## Picking one of the crystals of space group P4/mmm by its maximum zone-centre phonon frequency without LO shift

Which of 9 crystals of space group P4/mmm has a maximum zone-centre phonon frequency without LO shift of 650.7 cm⁻¹, within 20.0 cm⁻¹? To find out, we calculate the maximum zone-centre phonon frequency without LO shift for one candidate after another with PBE in the unnamed code.

From previous calculations we already know the mean nearest-neighbour distance of each candidate. These values are listed here.

| candidate | mean nearest-neighbour distance (Å) |
|---|---|
| YCd4BiO4 | 2.35 |
| HfNbC2 | 2.28 |
| BaCaMn2O6 | 2.08 |
| Sr6CSN2 | 2.71 |
| WSO6 | 1.78 |
| KTi2FeO6 | 2.07 |
| Al2RhRu | 2.59 |
| InPt5Pb | 2.84 |
| NiSnPF | 2.24 |

The choice is guided by a pattern seen in earlier results for crystals of space group P4/mmm: a larger mean nearest-neighbour distance mostly comes with a lower maximum zone-centre phonon frequency without LO shift. A first calculation for KTi2FeO6 gives a maximum zone-centre phonon frequency without LO shift of 759.2 cm⁻¹. Because the result is too high, we choose NiSnPF next, whose mean nearest-neighbour distance of 2.24 Å is larger. Its value is 353.0 cm⁻¹. A linear estimate based on the last two results points to a mean nearest-neighbour distance of about 2.12 Å. Among the candidates still open, BaCaMn2O6 (2.08 Å) is nearest, giving 638.5 cm⁻¹. That matches the target of 650.7 cm⁻¹ closely enough, and this crystal is the one the search was after.